### Dependence of the volume per atom of ZrSe2 (CdI2 type) on the biaxial strain in the plane normal to [001]

This section describes how I searched for the biaxial strain in the plane normal to [001] at which the volume per atom of ZrSe2 (CdI2 type) equals 22.6 Å³ within 0.1 Å³, with calculations at the PBEsol level in the unnamed plane-wave code. Only -2.5, 0, +2.49 and +4.26 % can be used as settings.

The first run, at -2.5 %, gives 21.7 Å³. I found the value to be too low. As stretching a crystal usually gives it more volume, the next setting to try was +2.49 %, and it gave 23.5 Å³. Drawing a straight line through the two most recent results puts the target at roughly 0.0 %. The nearest setting I can use is 0 %. It gives 22.6 Å³. The value is within the tolerance, so the search was complete after three runs.

All runs discussed above are listed in the table that follows, from first to last.

| strain (%) | volume per atom (Å³) |
|---|---|
| -2.5 | 21.7 |
| 2.49 | 23.5 |
| 0 | 22.6 |